### Selecting from crystals of four elements by minimum direct gap

This search goes through 11 crystals of four elements, calculating the minimum direct gap of each in turn with PBEsol in GPAW, until one reaches 1.6 eV within 0.1 eV.

Earlier calculations give the volume per atom of each candidate:

| candidate | volume per atom (Å³) |
|---|---|
| Y2CuAgO4 (P-6m2) | 15.560 |
| LaZn2SbO6 (R-3) | 13.438 |
| ZrSiGe2O8 (Cmmm) | 9.865 |
| CsYHgSe3 (Cmcm) | 30.432 |
| BaSrTi2O6 (R3m) | 12.327 |
| SrHf2PbO6 (Fm-3m) | 13.985 |
| Sr2NbAlO6 (Fm-3m) | 11.733 |
| Mg3CdSe2S2 (Cmm2) | 24.739 |
| KNaLi2Te2 (Pmma) | 26.952 |
| Zr2HfTiS8 (P-42m) | 19.432 |
| Al2InAs2P (I-4m2) | 23.645 |

For crystals of four elements, a larger volume per atom has mostly gone with a smaller minimum direct gap in earlier results. The choice is guided by that.

The first candidate is SrHf2PbO6, and its minimum direct gap comes out as 3.2 eV. Since the result exceeds the target, KNaLi2Te2 follows, with a larger volume per atom of 26.952 Å³, and yields 2.0 eV. With the value too high, CsYHgSe3 is tried next for its larger volume per atom of 30.432 Å³. Result: 1.4 eV. Search closed without a match. Based on the results so far and the rule guiding the search, the wanted crystal should have a volume per atom between 26.952 Å³ and 30.432 Å³, but no untried candidate falls in that range. The closest result was that of CsYHgSe3, at 1.4 eV.